### A computational search of bismuth-doped crystals for a specified change in volume per atom

Among 12 bismuth-doped crystals, the aim is a change in volume per atom of 4.1 % (tolerance 0.2 %). Candidates are calculated one by one using PET-OMAD-S in UPET.

For each candidate, the distance to the site's neighbours is known from earlier calculations and is listed below.

\begin{tabular}{lrrr}
\hline
candidate & crystal structure & defect & mean distance to neighbours (Å) \\
\hline
Ba3Zn3P2TeO14 & P321 & Bi-doped, cell of 46 atoms & 1.997 \\
WSi2 & I4/mmm & Bi-doped, cell of 48 atoms & 2.740 \\
NiSb2 & Pnnm & Bi-doped, cell of 24 atoms & 2.709 \\
CdPbSe2 & R-3m & Bi-doped, cell of 28 atoms & 2.959 \\
SiGe2Sn & Pm & Bi-doped, cell of 24 atoms & 2.733 \\
AuSb2 & Pa-3 & Bi-doped, cell of 24 atoms & 2.877 \\
Sc5Pb3 & P6\_3/mcm & Bi-doped, cell of 32 atoms & 3.175 \\
WSiC2 & P6\_3mc & Bi-doped, cell of 32 atoms & 2.243 \\
Si5Ge & P-3m1 & Bi-doped, cell of 36 atoms & 2.638 \\
TaW7N8 & Pm & Bi-doped, cell of 32 atoms & 2.867 \\
Zn2Ge2As3P & C2 & Bi-doped, cell of 32 atoms & 2.698 \\
Sn3TeSe2 & P-3m1 & Bi-doped, cell of 24 atoms & 3.085 \\
\hline
\end{tabular}

Guided by earlier results for bismuth-doped crystals, in which the change in volume per atom is mostly smaller where the distance to the site's neighbours is larger, the search proceeds accordingly.

The first candidate is Bi-doped WSi2, with a change in volume per atom of 2.1 %.

The result falls short of the target. We turn to Bi-doped Zn2Ge2As3P, whose distance to the site's neighbours is smaller at 2.698 Å, and obtain 2.6 %.

The value is too low. Next comes Bi-doped Si5Ge, with a smaller distance to the site's neighbours of 2.638 Å, giving 2.0 %.

Against expectation, the value for Bi-doped Si5Ge moved away from the target, showing that distance to the site's neighbours is not all that counts. To raise the result, the search moves to a smaller distance to the site's neighbours with Bi-doped WSiC2 (2.243 Å), which gives 4.1 %.

With the target of 4.1 % met, this crystal is the one sought, found after four runs.